Crystals of space group R-3m that contain nitrogen: matching a target elastic constant C11

Target: an elastic constant C11 of 323.9 GPa, within 8.0 GPa. The candidates are 9 crystals of space group R-3m that contain nitrogen. Their elastic constant C11 is calculated one by one with PBE in the unnamed plane-wave code. For each candidate, the mean nearest-neighbour distance is known from previous calculations. The table collects these values.

| candidate | mean nearest-neighbour distance (Å) |
|---|---|
| SiGe3Sn2N8 | 1.9855 |
| ScGaN2 | 2.1856 |
| Si3Ge3N8 | 1.8496 |
| HfTi4N5 | 2.1481 |
| Al3In2N5 | 2.1308 |
| GeSnN2 | 2.3207 |
| YSc4N5 | 2.2876 |
| Y2ScGaN4 | 2.3015 |
| Nb5C2N3 | 2.2062 |

The candidates are crystals of space group R-3m that contain nitrogen. For such crystals of space group R-3m that contain nitrogen, earlier results link a larger mean nearest-neighbour distance with a lower elastic constant C11 in most cases. The choice relies on this link.

YSc4N5 is calculated first. Its elastic constant C11 is 379.8 GPa. The result is above the target. So a crystal with a larger mean nearest-neighbour distance comes next: GeSnN2, at 2.3207 Å. It yields 260.9 GPa. A linear estimate from the last two results points to a mean nearest-neighbour distance near 2.3032 Å. The closest candidate left is Y2ScGaN4, with 2.3015 Å. Its result is 309.3 GPa. In total, three runs were made. None produced the wanted crystal. Judging by the results and the guiding rule, the mean nearest-neighbour distance sought lies between 2.2876 Å and 2.3015 Å. No remaining candidate has a mean nearest-neighbour distance in that span. The closest value, 309.3 GPa, belongs to Y2ScGaN4.